### Which biaxial strain in the (001) plane gives the target volume per atom in AlCoNi (half-Heusler)

Aim: find the biaxial strain in the (001) plane at which AlCoNi (half-Heusler) has a volume per atom of 13.803 Å³, within 0.008 Å³. Method: PBE, run in Quantum ESPRESSO. No setting other than -2.25, -1.5, -0.75 and 0 % can be run.

Starting at -2.25 %, the value comes out at 13.638 Å³.
So far the result is too low. It is known that stretching a crystal usually gives it more volume. The search therefore moves to -1.5 %, which gives 13.683 Å³.
The last two runs, joined by a straight line, point to about +0.50 %. The run is made at 0 %, the nearest setting, and gives 13.802 Å³.
That is within the tolerance, so the search ends here.